One at a time, 8 crystals of space group R3m that contain arsenic are calculated with PET-OMAD-S in UPET until one gives a maximum zone-centre phonon frequency without LO shift of 209.07 cm⁻¹ within 20.00 cm⁻¹.

The mean atomic mass of each candidate is already known and listed below.

| candidate | mean atomic mass (u) |
|---|---|
| In3B4Sb4As3 | 79 |
| GaAlAs2 | 62 |
| ZnSnAsN | 68 |
| Al4As3P | 45 |
| RbLaAsCl | 84 |
| CdSnBiAs | 129 |
| AlIn4Sb4As | 105 |
| InBSbAs | 81 |

The choice of candidates relies on a trend from earlier results for crystals of space group R3m that contain arsenic: a higher mean atomic mass mostly goes with a lower maximum zone-centre phonon frequency without LO shift. We begin with In3B4Sb4As3, obtaining 608.96 cm⁻¹. Since the value is too high, CdSnBiAs is tried next, having a higher mean atomic mass of 129 u. It yields 211.16 cm⁻¹. The result matches the target of 209.07 cm⁻¹, so this crystal is the one sought.